The target is a film height of 5.403 Å for GaIn5Te3Se3 (single layer), within 0.020 Å. We calculate with PET-OMat-S in UPET to locate the share of In replaced by Al that gives it. Runs are available at 0, 20, 60, 80 and 100 % and at no other setting.

The search begins at 20 %, which gives 5.510 Å. The value lies above the target. With only one run, the direction is unclear, so a second run at 0 % follows and gives 5.607 Å. Drawing a straight line through the last two results places the target near 42 %. We take 60 %, the nearest setting we can use, and obtain 5.390 Å. This falls inside the tolerance, and no further run is needed.